The question is which of 12 crystals that contain germanium has a band gap of 2.58 eV, within 0.10 eV. The band gap is calculated with PBE+D3 in Quantum ESPRESSO, one candidate at a time. Structure relaxation was done earlier, with PBEsol. For every candidate, the mean atomic mass is known in advance:

```
candidate  structure  mean atomic mass (u)
CaGe2         P6_3mc                 61.78
SiGeO4        C222_1                 27.45
SiGeO4       P-42_1m                 27.45
MgGeAs2        I-42d                 61.69
SiGe5N8           Pm                 35.95
Si2GeSnO8       Pmmm                 31.29
Ge2SnO6         C222                 40.00
Si2GeC            Pm                 35.20
GeSnO4          Cmmm                 42.56
Ge4Se3S5          Cm                 57.31
CaGe2           Cmmm                 61.78
SiGe5Sb8          Pm                 97.52
```

Among crystals that contain germanium, a higher mean atomic mass has mostly gone with a smaller band gap in earlier results. That guided the choice here.

I started with GeSnO4. Its band gap comes out as 1.03 eV. Below the target. SiGeO4 (C222_1) has a lower mean atomic mass, 27.45 u, and gives 4.44 eV. A straight line through the last two results puts the target at a mean atomic mass of about 35.69 u. Of those left, SiGe5N8 comes nearest (35.95 u), and it gives 2.58 eV. This is the crystal in question. The search is finished after three runs.